Selecting from crystals of space group Fd-3m by effective electron mass

We look for a crystal among 8 crystals of space group Fd-3m whose effective electron mass is 0.90 mₑ, to within 0.03 mₑ. Each candidate is calculated in turn with PBE, using CP2K.

Previous calculations have established the band gap of each candidate. These values are collected here.

| candidate | band gap (eV) |
|---|---|
| Si3N4 | 3.3 |
| La2Si2O7 | 3.5 |
| La2Hf2O7 | 4.6 |
| WN2 | 0.7 |
| La2Zr2O7 | 4.0 |
| Y2Zr2O7 | 2.9 |
| La2Ti2O7 | 2.8 |
| CsAlS2 | 1.6 |

Since earlier results for crystals of space group Fd-3m show that a larger band gap mostly goes with a larger effective electron mass, the band gap serves as a guide in this search. For La2Hf2O7, the first crystal calculated, the result is 1.57 mₑ. This is too high, so a crystal with a smaller band gap is next: La2Ti2O7, whose band gap is 2.8 eV. It gives 0.91 mₑ. This crystal is the one sought, and the search ends with two runs in total.